To find the share of Bi replaced by Sb at which InBi (P4/nmm) attains a mean nearest-neighbour distance of 3.0273 Å, within 0.0060 Å, we performed a series of HSE06 calculations with the unnamed plane-wave code. Since runs are possible only at 0, 25, 50, 75 and 100 %, the answer is restricted to these values.

The first calculation, at 75 %, gives 3.0020 Å. The value is below the target, but a single point cannot reveal which way to move, so a further calculation at 50 % was performed. It gives 3.0301 Å. This value lies within the tolerance, so the search was complete after two runs. Interpolation between the existing runs indicates that exactly 3.0273 Å corresponds to a setting of about 52.5 %.